To find the crystal among 10 point defects in crystals that contain aluminium whose substitution energy is 3.8 eV, within 0.2 eV, the candidates were calculated one by one with VASP 6.6.1 at the PBEsol level. The table below gives the distance to the site's neighbours for each candidate, taken from earlier calculations.

<table>
<tr><th>candidate</th><th>crystal structure</th><th>defect</th><th>mean distance to neighbours (Å)</th></tr>
<tr><td>LiAl2AgPd4</td><td>R-3m</td><td>Ni-doped, cell of 32 atoms</td><td>2.771</td></tr>
<tr><td>TaAl5CuMo</td><td>P4/mmm</td><td>Ge-doped, cell of 32 atoms</td><td>2.788</td></tr>
<tr><td>Al4C3</td><td>R-3m</td><td>Mg-doped, cell of 28 atoms</td><td>2.116</td></tr>
<tr><td>Sc4AlN5</td><td>I4/m</td><td>Cd-doped, cell of 30 atoms</td><td>2.335</td></tr>
<tr><td>AlBSb2</td><td>P3m1</td><td>Sn-doped, cell of 36 atoms</td><td>2.444</td></tr>
<tr><td>Al2InAsP2</td><td>Imm2</td><td>Cd-doped, cell of 30 atoms</td><td>2.573</td></tr>
<tr><td>AlGaIn2N4</td><td>P3m1</td><td>Sn-doped, cell of 32 atoms</td><td>2.133</td></tr>
<tr><td>AlAgS2</td><td>I-42d</td><td>Ti-doped, cell of 32 atoms</td><td>2.332</td></tr>
<tr><td>MnAl2Ni3</td><td>P4/mmm</td><td>Ga-doped, cell of 24 atoms</td><td>2.607</td></tr>
<tr><td>Al2GaN3</td><td>I4/mmm</td><td>C-doped, cell of 30 atoms</td><td>2.058</td></tr>
</table>

Earlier results for point defects in crystals that contain aluminium show that those with a larger distance to the site's neighbours mostly have a lower substitution energy, and this trend was used to guide the choice of candidates.

The search begins with Ge-doped TaAl5CuMo, for which the calculation gives -0.1 eV. As this is too low, a crystal with a smaller distance to the site's neighbours was needed, so Ti-doped AlAgS2 (distance to the site's neighbours of 2.332 Å) came next and gave 0.3 eV. Since the result is too low, I chose a crystal with a smaller distance to the site's neighbours next, namely C-doped Al2GaN3 (2.058 Å), and it gives 3.9 eV. This meets the target of 3.8 eV within the tolerance, so the search ends with this crystal after three runs.